I ask at which biaxial strain in the (001) plane the in-plane stress of Hg2TeS (P-4m2) reaches -0.198 GPa, within 0.040 GPa, and answer it with PBE calculations in CP2K. For this question I am restricted to runs at -1, -0.5, +0.5 and +1 %.

The first run, at +1 %, gives 0.373 GPa.

The value so far is too high. Since more stretching needs more tensile stress, I move to -0.5 %, which gives -0.194 GPa.

With this value inside the tolerance, the search is complete after two runs.